# Selecting a crystal with a target net spin moment per atom from films that contain manganese

Calculations with LDA in SIESTA 5.4.2 are used to search 13 films that contain manganese for one whose net spin moment per atom comes to 1.12 μB, allowing a deviation of 0.03 μB, with one candidate calculated at a time. Earlier calculations have already provided the density of states near the Fermi level for every candidate, and these values are collected below.

```
candidate,crystal structure,film,DOS within 0.2 eV of the Fermi level (states/eV per atom)
MnCoNi2(110),Pmmm,3.9 Å,1.61
Mn2Fe3Ni5(110),–,"9 Å, Mn at the surface",1.02
Mn3P2Te(100),–,"8 Å, Te at the surface",0.82
MnFe(110),CsCl type,5.9 Å,1.58
MnFe2Co3(010),–,"12 Å, Mn at the surface",1.21
MnNiSb(110),half-Heusler,6.2 Å,0.48
MnZnS2(110),P4/mmm,4.9 Å,0.32
CaMn2AsP(11-20),P3m1,3.7 Å,0.69
MnNi2Sb(110),Heusler,8.3 Å,0.62
MnAu2(001),I4/mmm,13.0 Å,0.51
MnPtSb(110),half-Heusler,11.0 Å,0.33
MnGa(110),P4/mmm,11.3 Å,0.63
MnPdGe(10-10),P-62m,16.0 Å,0.43
```

For films that contain manganese, earlier results indicate that a higher density of states near the Fermi level mostly comes with a larger net spin moment per atom. This relation is used to direct the search.

Starting with MnFe(110), the calculation gives a net spin moment per atom of 1.44 μB. The result lies above the target, so the next candidate should have a lower density of states near the Fermi level. This is MnFe2Co3(010), whose density of states near the Fermi level is 1.21 states/eV per atom, and it yields 2.13 μB. The result for MnFe2Co3(010) moved away from the target, contrary to the rule of thumb, which shows that the density of states near the Fermi level is not all that counts. The search nevertheless continues. With the value too high, the next choice is MnZnS2(110), which has a lower density of states near the Fermi level of 0.32 states/eV per atom and gives 1.13 μB. The search therefore ends with this crystal, which matches the target of 1.12 μB after three runs.